# Matching a wanted maximum atomic spin moment among crystals of space group R-3m

Can one of 11 crystals of space group R-3m reach a maximum atomic spin moment of 2.575 μB? A match within 0.040 μB counts. We test candidates one after another with PW91, run in FLEUR MaX-R8.1. These calculations start from structures that were already relaxed with PBE.

Earlier calculations supply one number per candidate: its density of states near the Fermi level. The table gives these numbers.

```
candidate,DOS within 0.2 eV of the Fermi level (states/eV per atom)
Co3Cu,1.015
Fe2Co4SiPb,0.623
In2Fe3,0.931
Nb3CrN4,0.492
FeNi,0.908
Co3Pd,1.162
Ni4Pt,1.649
FeCo,1.105
Fe2Co4SiSb,0.605
Co3Rh,1.245
ZnCoO2,0.722
```

Earlier results give a useful hint, at least for crystals of space group R-3m. The densities of states near the Fermi level and maximum atomic spin moments mostly move in opposite directions. So a candidate with a higher density of states near the Fermi level likely has a smaller maximum atomic spin moment. The search begins with In2Fe3. The calculation gives 2.203 μB. That falls short. Next is Fe2Co4SiPb, whose density of states near the Fermi level is lower at 0.623 states/eV per atom. The calculation yields 2.708 μB. A linear estimate points to a density of states near the Fermi level near 0.704 states/eV per atom. The nearest remaining candidate is ZnCoO2, with 0.722 states/eV per atom. Its result is 2.548 μB. This crystal is the one that was sought, and the search stops.